Selecting among films with (11-20) faces by ionisation energy

The search covers 10 films with (11-20) faces and stops at one whose ionisation energy is 5.39 eV, within 0.07 eV. Calculations use LDA in Quantum ESPRESSO, one candidate per run. Before these calculations, all structures had been relaxed with r2SCAN. The following table lists the band gap for each candidate, taken from earlier calculations.

| candidate | crystal structure | film | band gap (eV) |
|---|---|---|---|
| CsClO3(11-20) | R3m | 12.7 Å | 5.24 |
| MgScGaO4(11-20) | R3m | 4.9 Å | 2.98 |
| AlInAsP(11-20) | P3m1 | 8.2 Å | 1.59 |
| SiGe(11-20) | wurtzite | 11.9 Å, H-capped | 1.09 |
| Zn2BeS3(11-20) | P3m1 | 5.5 Å | 2.35 |
| Si3Sn(11-20) | P3m1 | 8.0 Å, H-capped | 1.40 |
| HgCdTe2(11-20) | P3m1 | 9.2 Å | 1.02 |
| Si6GeC(11-20) | R3m | 3.7 Å | 0.55 |
| K2PtC2(11-20) | P-3m1 | 10.2 Å | 0.61 |
| Li2HCl(11-20) | R-3m | 11.6 Å | 3.42 |

In films with (11-20) faces, the ionisation energy is mostly higher when the band gap is larger, as earlier results show. The search uses this trend to pick candidates.

1. The first run, for Si6GeC(11-20), yields an ionisation energy of 5.17 eV.
2. Since the value is below the target, a crystal with a larger band gap is chosen next. This is HgCdTe2(11-20), at 1.02 eV, and it gives 5.42 eV.

This crystal is the one that was looked for, and the search ends after two runs.